# Finding the biaxial strain in the (001) plane that gives SrO (rock salt) a target volume per atom

Which biaxial strain in the (001) plane gives SrO (rock salt) a volume per atom of 17.03 Å³, within 0.03 Å³? We address this with PET-OMAD-S calculations in UPET. Calculations are available only at 0, +0.75, +1.5 and +2.25 %.

We begin with 0 %, which gives 16.82 Å³. The result to date is too low. The next step follows from the fact that stretching a crystal usually gives it more volume. Setting +0.75 % gives 17.01 Å³. It matches 17.03 Å³ within the tolerance. The search ends after two runs.